# A screen of crystals that contain nitrogen for a chosen density

Among 10 crystals that contain nitrogen, one with a density of 11.57 g/cm³, within 0.30 g/cm³, was searched for by calculating candidates one by one with PBEsol in Quantum ESPRESSO 7.5.

For every candidate, the mean atomic mass is available beforehand, as listed below.

```
candidate	structure	mean atomic mass (u)
YScInN3	Imm2	48
Ta3VN4	P-6m2	81
Ni2NCl	P-4m2	42
Ta2Nb2VMoN6	P-6	65
ZrHf4C4N	Imm2	87
Co3PbN	Pm-3m	80
TiMoN	Imma	53
YAlInN3	P2_1	45
Si2PbN4	R3m	46
ZrHf2WN4	P-3m1	86
```

For crystals that contain nitrogen, earlier results indicate that the density is mostly higher where the mean atomic mass is higher. This served as a guide in the search.

With YScInN3 as the first candidate, the density is 6.34 g/cm³.

Being too low, the value calls for a higher mean atomic mass. For Co3PbN, with 80 u, the result is 11.45 g/cm³.

The search among crystals stopped here, with the sought crystal identified after two runs.